Which biaxial strain in the (010) plane gives HfNbCo4Si4 (Cmmm) a density of 8.174 g/cm³, within 0.010 g/cm³? We address this with LDA calculations in SIESTA. Calculations are available only at 0, +0.8, +1.6 and +2.4 %.

The first run, at 0 %, gives 8.252 g/cm³.

The result to date is too high. The next step follows from the fact that stretching a crystal usually lowers its density. Setting +0.8 % gives 8.172 g/cm³.

The target, 8.174 g/cm³, is thus met within the tolerance. In total the search took two runs.

By interpolation, the setting for exactly 8.174 g/cm³ is about +0.780 %.